At which pressure does the product of resistivity and mean free path of ZnCu (CsCl type) come to 6.770 ×10⁻¹⁶ Ω m², within 0.010 ×10⁻¹⁶ Ω m²? PBEsol calculations in the unnamed code were used to find out. Only the settings 0, 4, 8 and 12 GPa were available for runs.

A first calculation at 0 GPa returned 7.033 ×10⁻¹⁶ Ω m². Since the first run was already at the limit of the range and gave too high a value, the remaining settings all lay in one direction. 4 GPa was selected next. Result: 6.937 ×10⁻¹⁶ Ω m². By linear estimate from the two latest runs, the target lay near 11.0 GPa. The next run used 12 GPa and gave 6.777 ×10⁻¹⁶ Ω m². This satisfied the target value, 6.770 ×10⁻¹⁶ Ω m², within the tolerance. The search was stopped after three runs.